I looked among 11 crystals that contain boron for a density of states near the Fermi level of 0.15 states/eV per atom, within 0.02 states/eV per atom. The density of states near the Fermi level was calculated for one candidate after another, with PBE+D3(BJ) in VASP 6.6.1.

Earlier calculations give the mean nearest-neighbour distance of all candidates, as listed below.

| candidate | structure | mean nearest-neighbour distance (Å) |
|---|---|---|
| In2B3PN4 | R3m | 1.7673 |
| AlB3PN3 | P3m1 | 1.6751 |
| VGeBC | R3m | 1.9542 |
| AlBSb2 | P-3m1 | 2.2872 |
| InBSbAs | R3m | 2.2949 |
| B2SbN | Cmm2 | 1.6323 |
| VSnBC | R3m | 1.9825 |
| B2PN | P3m1 | 1.7139 |
| InBP2 | P-3m1 | 2.1739 |
| InBBiN | Cm | 1.8357 |
| NiBBiN | P4/nmm | 1.8890 |

For crystals that contain boron, earlier results indicate that a larger mean nearest-neighbour distance mostly goes with a higher density of states near the Fermi level, and I chose the candidates with this in mind.

1. A first run for InBBiN gives 0.34 states/eV per atom.
2. The result lies above the target, so the next candidate was AlB3PN3, with a smaller mean nearest-neighbour distance of 1.6751 Å. Its result is 0.09 states/eV per atom.
3. A straight line through the last two results puts the target at a mean nearest-neighbour distance of about 1.7136 Å. Of the remaining candidates, B2PN comes nearest, at 1.7139 Å. It gives 0.15 states/eV per atom.

This is the crystal sought, with a value that matches 0.15 states/eV per atom within the tolerance.